A numerical search through crystals of space group P2/m for a wanted minimum direct gap

I want to find, among 9 crystals of space group P2/m, one with a minimum direct gap of 6.48 eV, within 0.20 eV. I compute the candidates one after another with PBE in SIESTA.

Before starting, I collect the known volume per atom of each candidate from earlier calculations in a table.

\begin{tabular}{lr}
\hline
candidate & volume per atom (Å³) \\
\hline
MgZn4CdO6 & 10.660 \\
Cd4SiSnO8 & 12.328 \\
ZrHf3O8 & 12.851 \\
ZrSi3O8 & 9.299 \\
Zn4SiSnO8 & 10.591 \\
Hf3TiO8 & 12.239 \\
LuScF6 & 13.293 \\
Mg4SiSnO8 & 10.418 \\
LuYF6 & 14.600 \\
\hline
\end{tabular}

Among crystals of space group P2/m, a larger volume per atom has mostly gone with a larger minimum direct gap in earlier results. I let this guide my choice. I start with ZrHf3O8. Its minimum direct gap comes out as 3.61 eV. Since the result falls short of the target, I choose LuYF6, with a larger volume per atom of 14.600 Å³. It yields 7.26 eV. Since the result exceeds the target, I choose LuScF6, with a smaller volume per atom of 13.293 Å³. It yields 5.11 eV. Search closed without a match. From the results so far and the rule that guided the search, the wanted crystal should have a volume per atom between 13.293 Å³ and 14.600 Å³, but none of the untried candidates falls in that range. The closest result was that of LuYF6, at 7.26 eV.